The question is this. At what biaxial strain in the (0001) plane does the isotopically pure lattice thermal conductivity at 300 K of ZnS (wurtzite) reach 50.38 W/(m K), within 0.50 W/(m K)? We answer it with PBEsol calculations in GPAW 26.7.0. Runs are only possible at -0.75, 0, +0.75 and +1.5 %.

Run one, at 0 %, returns 48.08 W/(m K). The value is below the target. To find out which way to move, we add a run at +1.5 %. This gives 41.06 W/(m K).

On a straight line through the last two results, the target lies at about -0.49 %. At -0.75 %, the nearest available setting, we get 50.22 W/(m K). That is close enough to 50.38 W/(m K). The search stops after three runs.